**A target formation energy among crystals of space group P4mm**

This search goes through 11 crystals of space group P4mm to find a formation energy of -0.4132 eV/atom, within 0.0800 eV/atom. One candidate is calculated at a time, using PBEsol in GPAW.

The known mean atomic masses of the candidates are listed below.

```
candidate      mean atomic mass (u)
KLaTiRuO6                        42
ZnInCdNi                         88
Mg2ZnGeO4                        31
CuPb2H4BrClO4                    51
CsLuScAsC                        88
Cs2KLiCl4                        57
LiGa3Tl3Bi                      130
Mn3Co3Sn2                        72
Ca2Cd3As3                        80
TiNiCuW                          88
Al2CoCu3                         51
```

In crystals of space group P4mm, as earlier results show, the formation energy mostly rises with the mean atomic mass: a higher mean atomic mass goes with a higher formation energy. This guides the search.

First comes ZnInCdNi, with a formation energy of 0.0215 eV/atom. Since the value is too high, Ca2Cd3As3 is chosen next for its lower mean atomic mass, 80 u. It gives -0.4188 eV/atom. The result meets the target value -0.4132 eV/atom. This crystal is the one sought, found after two runs.